For GeO2 (rutile), the pressure is sought that gives a band gap of 1.66 eV to within 0.03 eV. Each setting is evaluated with LDA in Elk 10.4.9. For the relaxation of the structures, which was done first, PBEsol was used. Because the runs were restricted to 0, 3, 6, 9 and 12 GPa, intermediate settings are not considered here.

The first run, at 0 GPa, gives 1.50 eV. Because the opening run at the extreme end of the range already produced a value below the target, the search could move in one direction only. At 6 GPa the result was 1.80 eV. Drawing a straight line through the two most recent results puts the target near 3.2 GPa. The closest setting that can be used, 3 GPa, yields 1.65 eV. The result is close enough to the target value of 1.66 eV, so the search ends after three runs.